### Finding the strain along [111] under uniaxial stress that gives TiNiGe (half-Heusler) a target minimum direct gap

We search for the strain along [111] under uniaxial stress at which the minimum direct gap of TiNiGe (half-Heusler) reaches 1.795 eV within 0.008 eV, computing each run with HSEsol in VASP. Runs are possible only at 0, +0.8, +1.6 and +2.4 %, and the search therefore stays within this set.

The first run, at 0 %, gives 1.851 eV. The value from the first run is too high. That run used an extreme setting, so the search moves to the one side left open and tries +0.8 %. The result is 1.797 eV. The value falls within the tolerance. We stop the search.